At which biaxial strain in the (001) plane does the volume per atom of Cs2NiO2 (I4/mmm) reach 25.5 Å³, within 0.1 Å³? Calculations with SevenNet-l3i5+D3(BJ) in SevenNet answer this. Calculations are available only at the following settings: -2.4, -1.6, -0.8 and 0 %.

At 0 %, the starting point, the result is 26.4 Å³.

The value so far is too high. Since stretching a crystal usually gives it more volume, the next setting lies on the side that corrects this, and it is -1.6 %. It gives 25.8 Å³.

The last two runs, joined by a straight line, point to roughly -2.40 %. At -2.4 %, the nearest available setting, the result is 25.5 Å³.

That is within the tolerance, and the search stops here.

For reference, the runs are gathered below in the sequence in which they were performed.

```
strain (%),volume per atom (Å³)
0,26.4
-1.6,25.8
-2.4,25.5
```